At which share of Cl replaced by I does the density of CsAuCl3 (I4/mmm) reach 5.588 g/cm³, within 0.050 g/cm³? Calculations with PBEsol in GPAW answer this. Runs can only be done at 0, 33.3, 66.7, 83.3 and 100 %. Nothing in between is available.

At 0 %, the first calculation yields 5.010 g/cm³. Run 1 was at an end of the available range. The value was too low. The search continues on the one remaining side. Setting 33.3 % gives 5.220 g/cm³.

The value moved toward the target without reaching it. Going further, to 83.3 %, gives 5.774 g/cm³. A straight line through the two latest runs crosses the target at about 67 %. The run at 66.7 %, nearest to this, gives 5.596 g/cm³. This lies within the tolerance, and the search ends.